Matching a target Debye temperature within crystals of two elements

Target: a Debye temperature of 443.1 K, within 10.0 K. Candidates: 9 crystals of two elements. Each is calculated in turn with r2SCAN in the unnamed code. Earlier calculations give the mean nearest-neighbour distance for every candidate. The table lists them.

```
candidate,mean nearest-neighbour distance (Å)
CdS (P6_3mc),2.545
AgMo3 (Cmmm),2.706
Ni4W (I4/m),2.509
TaC (rock salt),2.231
Nb3W5 (Im-3m),2.781
Ga2Ru (Fddd),2.557
TiO2 (C2/m),1.851
ZrNb (Cmmm),2.957
W2N (P-31m),2.068
```

Earlier results cover crystals of two elements. Within this group, the Debye temperature is mostly lower when the mean nearest-neighbour distance is larger. This trend guides the next choice. The search starts with TiO2. The calculated Debye temperature is 625.1 K. Too high. The next pick is TaC, whose mean nearest-neighbour distance is larger, at 2.231 Å. It gives 591.7 K. The last result is too high. A crystal with a larger mean nearest-neighbour distance is next. This is Ga2Ru, with a mean nearest-neighbour distance of 2.557 Å. It gives 446.2 K. The tolerance is met. This crystal is the result of the search.